I sought the pressure at which the minimum direct gap of Cd4Te3Se (R3m) comes to 0.516 eV with a tolerance of 0.009 eV, running RPBE calculations in VASP 6.6.1 at several settings. I did not relax the structures with the method used for the properties but beforehand, with PBE. Calculations are available only at the following settings: 0, 2, 4 and 6 GPa.

The run at 0 GPa, with which I began, gives 0.437 eV.

I began at one end of the range of settings, and the result there was too low. All remaining candidates lie on the opposite side, so the second run uses 4 GPa. It gives 0.574 eV.

A linear estimate from the last two results places the target near 2.3 GPa. I therefore ran at 2 GPa, the closest setting available, which gives 0.516 eV.

At 2 GPa the result, 0.516 eV, meets the target. The search is therefore complete after three runs.